### Selecting crystals that contain phosphorus by lattice thermal conductivity at 300 K

Which of 9 crystals that contain phosphorus has a lattice thermal conductivity at 300 K of 22.67 W/(m K), within 0.40 W/(m K)? The lattice thermal conductivity at 300 K is calculated with PET-MAD-S 1.6 in UPET 0.3.1, one candidate at a time. For each candidate, the Debye temperature is known from earlier calculations:

```
candidate	structure	elastic Debye temperature (K)
GaIn5SbP5	Pmm2	275.22
Al2GaSb2P	Cm	317.56
Al7Sb2As4P	R3m	354.90
ZnSnAsP	I2_12_12_1	306.11
AlInBP3	Cm	490.92
Al3B2As3P2	R3m	516.96
RuP2	Pnnm	595.01
AlInP2	P-4m2	369.50
AlIn4As2P3	R3m	285.38
```

Earlier results for crystals that contain phosphorus show that those with a higher Debye temperature mostly have a higher lattice thermal conductivity at 300 K. This guides the choice of candidates.

We start with AlInP2: 33.84 W/(m K).

Since the value is above the target, the next candidate has a lower Debye temperature: GaIn5SbP5 at 275.22 K, giving 13.60 W/(m K).

The last two results, on a straight line, place the target near a Debye temperature of 317.47 K. We take Al2GaSb2P, the closest of the rest at 317.56 K, and obtain 23.62 W/(m K).

Joining the last two results by a straight line gives a Debye temperature of roughly 313.55 K. Among those left, ZnSnAsP is nearest at 306.11 K. It yields 22.62 W/(m K).

This is the crystal the search was looking for.